Among 11 crystals of space group P4/mmm, we search for a formation energy of -3.518 eV/atom, with a tolerance of 0.100 eV/atom. The formation energy is calculated for one candidate after another, with r2SCAN in GPAW 26.7.0.

Earlier calculations give the mean nearest-neighbour distance for each candidate. They are listed in the table below.

```
candidate,mean nearest-neighbour distance (Å)
Ta2CuRu,2.709
Al6CoPtRu4,2.555
MnAl2,2.525
HfTiCN,2.202
YNbPb2O6,2.186
K2AlF5,2.055
Ta3Al5,2.800
K2PdBr4,2.732
Mn2AlCo4Ge,2.458
CaCrO2,2.095
In2SbP,2.900
```

Among crystals of space group P4/mmm, a larger mean nearest-neighbour distance mostly goes with a higher formation energy. This is known from earlier results. It guided my choice. The first candidate is In2SbP. Its formation energy comes out as 0.017 eV/atom. The result is above the target. The next candidate should have a smaller mean nearest-neighbour distance. We choose K2AlF5, at 2.055 Å. It gives -3.499 eV/atom. The value is close enough to -3.518 eV/atom. This crystal is the answer.